# RuMo3 (P2_1/m): the pressure required for a given lattice parameter c

Calculations with PBEsol in VASP were used to find the pressure at which RuMo3 (P2_1/m) has a lattice parameter c of 8.0470 Å, within 0.0060 Å. Runs can only be carried out at the following settings: 0, 3, 6 and 12 GPa.

A value of 8.1104 Å was obtained from the first run, at 0 GPa. The run so far gave a value that is too high, and pressure usually shortens the lattice parameters. This points towards 6 GPa, which was run next and gave 8.0461 Å. With this result the target of 8.0470 Å is reached within the tolerance, and the search was ended after two runs.